For AlGaIn2Se6 (R3), we search for the strain along [11-20] under uniaxial stress that gives a volume per atom of 24.10 Å³ within 0.01 Å³. The runs use PBE in VASP. Calculations are available only at -1.5, -1, -0.5 and 0 %.

At 0 %, the result is 24.13 Å³.
The value so far is too high. Since stretching a crystal usually gives it more volume, the next run uses -1 %. It gives 24.06 Å³.
A straight line through the last two runs reaches the target at about -0.43 %. The nearest available setting is -0.5 %. It gives 24.10 Å³.
The tolerance is met, and the search ends here.